The strain along [001] under uniaxial stress is sought at which the uniaxial stress of Pd3Pt5Si8 (Pm) comes to 3.258 GPa, within 0.300 GPa. The uniaxial stress is calculated with PBEsol in VASP. Restriction: the setting is limited to -2, -1, +1 and +2 %.

First result, at -1 %, is -1.801 GPa. Result so far: too low. Known relation: more stretching needs more tensile stress. Next setting accordingly: +1 %. Value: 1.710 GPa.

The last two runs, joined by a straight line, put the target near +1.9 %. Run at +2 %, the closest available: 3.331 GPa. That meets the target: +2 %, with 3.331 GPa, after three runs.